For Zn4Cd4Te7S (Cm), the strain normal to the plane should be 1.959 %, within 0.200 %. Which biaxial strain in the (100) plane gives this? Stillinger-Weber calculations in LAMMPS are used to find out. Runs are possible only at -2, -1, +1 and +2 %.

At +2 %, the first run gives -1.917 %. At this point the value is too low. The next setting follows from a known fact: a crystal that is stretched in a plane usually gets thinner across it. So we take +1 %. This gives -0.962 %.

The last two runs give a straight line. It reaches the target at about -2.1 %. We run at -2 %, the nearest setting, and get 2.033 %. This meets the target 1.959 %. No further runs are needed.